### GaAs (zinc blende): adjusting biaxial strain in the (001) plane to reach a chosen minimum direct gap

This search fixes the biaxial strain in the (001) plane for which GaAs (zinc blende) reaches a minimum direct gap of 0.75 eV, give or take 0.04 eV. Calculations: LAK, VASP 6.6.1. The setup allows runs at 0, +1.5, +3 and +4.5 % and at no other settings.

The run at +4.5 % gives 0.28 eV.

At the extreme setting tried first, the value is too low, so only one direction is open. The next run takes +3 % and returns 0.52 eV.

A straight line through the last two runs reaches the target at about +1.6 %. The nearest available setting is +1.5 %, and it gives 0.76 eV.

That lies close enough to 0.75 eV, and the search ends after three runs.